### Search among crystals of space group R3m for a given maximum atomic spin moment

Using PBE in CP2K 2026.2, candidates from 9 crystals of space group R3m are calculated one after another until one has a maximum atomic spin moment of 2.9 μB, within 0.1 μB. Known density of states near the Fermi level of the candidates, from earlier calculations, is listed below.

```
candidate	DOS within 0.2 eV of the Fermi level (states/eV per atom)
Fe2CoPt	0.8
CaNiPI	0.8
MnCrCd2Pt2	0.5
CrCuAsI	0.2
Al2CoCu2	0.6
Mn2NiCuSb2	0.3
Mn2CoCuSb2	0.3
Mn2NiAuPb2	0.5
Mn2NiAuSb2	0.2
```

The choice is guided by earlier results for crystals of space group R3m: where the density of states near the Fermi level is higher, the maximum atomic spin moment is mostly smaller.

MnCrCd2Pt2 is run first and yields 4.5 μB.

That is too high, so a crystal with a higher density of states near the Fermi level is next: Fe2CoPt, at 0.8 states/eV per atom. It gives 2.9 μB.

With this result the search is complete: this crystal meets 2.9 μB.